The aim is to find the strain along [0001] under uniaxial stress at which AuPbO2 (P6_3/mmc) has a mean nearest-neighbour distance of 2.0916 Å, within 0.0007 Å. The mean nearest-neighbour distance is calculated with PBEsol in SIESTA. Only the settings -1.6, -0.8, 0, +0.8 and +1.6 % are accessible to the calculations.

The search starts at −0.8 %, which gives 2.0878 Å. The current value is too low. Since stretching a crystal usually moves its atoms apart, the next run moves to 0 %, which gives 2.0912 Å. The result matches 2.0916 Å within the tolerance. The search ends here.